The goal is a minimum direct gap of 4.927 eV for La2SO2 (P-3m1), within 0.010 eV. We vary the biaxial strain in the (0001) plane and calculate with HSE06@PBE in GPAW. Before these calculations, all structures had been relaxed with PBEsol. Calculations are available only at 0, +1.5, +3 and +4.5 %.

At 0 %, the result is 4.844 eV. The search began at an end of the available settings. That result falls short of the target. The next candidate is +3 %, on the only side left. It yields 5.013 eV.

A linear estimate from the last two runs gives about +1.5 %. We run at +1.5 %, the closest setting, and obtain 4.929 eV. This value is close enough to 4.927 eV. The search is complete after three runs.